This section describes a search among 15 crystals that contain gallium for a transverse speed of sound of 3.104 km/s (tolerance 0.100 km/s). Candidates were calculated sequentially with PET-OMat-S in UPET 0.3.1. Earlier calculations provide the volume per atom for every candidate. These values are collected in the following table.

\begin{tabular}{lr}
\hline
candidate & volume per atom (Å³) \\
\hline
GaIrRe6 (P4/mmm) & 14.9 \\
ScAl3Ga4N8 (Pm) & 11.7 \\
AlGaIn2Sb3As (Pmm2) & 31.5 \\
Ga2PtRu (P4/mmm) & 14.5 \\
Ga6AsN5 (P31m) & 13.3 \\
GaNi4Ge3 (Im-3m) & 12.9 \\
Ga3InP4 (P3m1) & 22.2 \\
ScAl3GaInN6 (Cm) & 12.2 \\
GaInSb2 (P-4m2) & 33.2 \\
MgMn6AlGa2As3 (P-6m2) & 14.3 \\
Al2Ga4Sb3P3 (Pm) & 25.3 \\
AlGa2In2As5 (Cm) & 25.9 \\
YSc2GaN4 (Pmmm) & 12.0 \\
SrAlGa3 (I-4m2) & 21.7 \\
Al3GaSb2As2 (Fmm2) & 26.8 \\
\hline
\end{tabular}

The choice of the next candidate draws on earlier results for crystals that contain gallium, in which a larger volume per atom was mostly accompanied by a lower transverse speed of sound.

The first candidate is Al2Ga4Sb3P3, for which the transverse speed of sound comes out at 2.792 km/s.

Being below the target, this result points to a smaller volume per atom. Ga3InP4, with 22.2 Å³, was therefore calculated next and gives 3.152 km/s.

The search thus ends with this crystal, whose value agrees with the target of 3.104 km/s within the tolerance.